### Search for the pressure at which Sr2ZrSnO6 (P4/mmm) reaches a given band gap

The search looks for the pressure that brings the band gap of Sr2ZrSnO6 (P4/mmm) to 4.2 eV within 0.1 eV, using G0W0@PBE calculations in VASP 6.6.1. Before these calculations, each structure was relaxed with PBE. Runs are possible only at 0, 3, 6 and 9 GPa.

A first run at 0 GPa yields 3.9 eV. The value from the first run, made at an end of the range, is too low. The settings left all lie on one side. The next run uses 3 GPa and yields 4.2 eV. That is close enough to 4.2 eV, and no further runs are made.